At which pressure does the change in volume per atom of HfTi3Si2Ge2 (Pm) reach -2.649 %, within 0.100 %? Calculations with MACE-MPA-0 in MACE 0.3.16 answer this. The choice of setting is restricted to 1.5, 3, 4.5 and 6 GPa.

At 3 GPa, the first result is -1.854 %. This is too high, and one run does not show which way to go, so a second run follows at 6 GPa. It gives -3.496 %. A linear estimate from the last two runs puts the target near 4.5 GPa. The closest setting available is 4.5 GPa, which gives -2.700 %. The result is within the tolerance, so the search stops here, after three runs.